## Search among films with (100) faces for a given minimum direct gap

Target: a minimum direct gap of 0.93 eV ± 0.08 eV. Candidates: 13 films with (100) faces. Method: PBEsol, GPAW, one candidate per run. The table below lists the mean nearest-neighbour distance of each candidate, taken from earlier calculations.

| candidate | crystal structure | film | mean nearest-neighbour distance (Å) |
|---|---|---|---|
| Al2In3As5(100) | Imm2 | 6.3 Å | 2.52 |
| KAg2SbTe4(100) | I-42m | 18.3 Å | 2.81 |
| CdPbSe2(100) | Pmn2_1 | 6.1 Å | 2.64 |
| MgCd2S3(100) | Pmn2_1 | 8.2 Å | 2.43 |
| BaTe3(100) | P-42_1m | 4.0 Å | 3.13 |
| CsCNO(100) | Pnma | 11.7 Å | 1.67 |
| ZrS2(100) | Pca2_1 | 6.4 Å | 2.41 |
| AlGaS3(100) | C2/m | 22.7 Å | 2.29 |
| RbTlO(100) | P4/nmm | 7.6 Å | 2.28 |
| InB2P3(100) | Imm2 | 6.8 Å | 2.04 |
| NbVBi2O8(100) | I-4m2 | 11.1 Å | 1.86 |
| HfGeO4(100) | Cmmm | 13.0 Å | 1.91 |
| Ga5SbAs4(100) | Imm2 | 8.1 Å | 2.47 |

Earlier work on films with (100) faces shows that a larger mean nearest-neighbour distance is mostly found together with a smaller minimum direct gap, and this is used to direct the search.

The calculation of RbTlO(100), as first candidate, yields 1.22 eV. Since the value lies above the target, MgCd2S3(100) is chosen for its larger mean nearest-neighbour distance of 2.43 Å. Its result is 2.13 eV. The result for MgCd2S3(100) moved away from the target, contrary to the working rule, so the mean nearest-neighbour distance is not all that counts. The search continues. Since the value lies above the target, CdPbSe2(100) is chosen for its larger mean nearest-neighbour distance of 2.64 Å. Its result is 0.73 eV. Linear estimate from the last two results: a mean nearest-neighbour distance of about 2.61 Å. The closest candidate left is Al2In3As5(100), at 2.52 Å, which gives 0.63 eV. For Al2In3As5(100) the value moved in the wrong direction. The mean nearest-neighbour distance is thus not the only factor, and further candidates are calculated. Since the value lies below the target, Ga5SbAs4(100) is chosen for its smaller mean nearest-neighbour distance of 2.47 Å. Its result is 0.89 eV. This is the crystal that was sought, and the search ends.